The aim is to find, among 10 films with (11-20) faces that contain nitrogen, one whose electron affinity is 2.5 eV to within 0.1 eV. Each candidate is calculated in turn with PBE, using Quantum ESPRESSO 7.5. The table below lists the band gap for each candidate, taken from earlier calculations.

```
candidate	crystal structure	film	band gap (eV)
MgZrN2(11-20)	R-3m	9.7 Å	1.4
ZnSiN2(11-20)	R-3m	5.7 Å	1.1
AlBN2(11-20)	R3m	7.2 Å	1.8
CdGeN2(11-20)	R3m	5.0 Å	0.4
ScInN2(11-20)	–	7 Å, Sc at the surface	1.3
BN(11-20)	wurtzite	6.4 Å	3.6
AlGaPN(11-20)	P3m1	8.9 Å	0.6
InAlN2(11-20)	R3m	10.0 Å	0.8
MgAl2N2(11-20)	R-3m	4.5 Å	0.3
Ga3AlN4(11-20)	P3m1	8.0 Å	1.8
```

In earlier results for films with (11-20) faces that contain nitrogen, the ones whose band gap is larger mostly have an electron affinity that is smaller, so the band gap is a useful guide here. The first candidate is MgAl2N2(11-20), and its electron affinity comes out as 3.5 eV. The value lies above the target, and MgZrN2(11-20), whose band gap of 1.4 eV is larger, is tried next. The result is 2.5 eV. With that, the crystal we were after is found, after two runs.